**Which pressure brings the lattice parameter a of Co3Cu5 (P-6m2) to a set value?**

Which pressure gives Co3Cu5 (P-6m2) a lattice parameter a of 3.934 Å, to within 0.005 Å? Runs with SevenNet-0 in SevenNet 0.13.0 settle the question. For this task, you pick your runs from 0, 4, 8 and 12 GPa and from nothing else.

The search begins at 0 GPa, which gives 4.031 Å. The current value is too high. From physics we know that pressure usually shortens the lattice parameters, so 8 GPa is the sensible next choice. It yields 3.963 Å. A straight line through the two latest points meets the target at roughly 11.4 GPa. At 12 GPa, the nearest setting, the result is 3.937 Å. That meets the target within the tolerance. The search ends here, after three runs.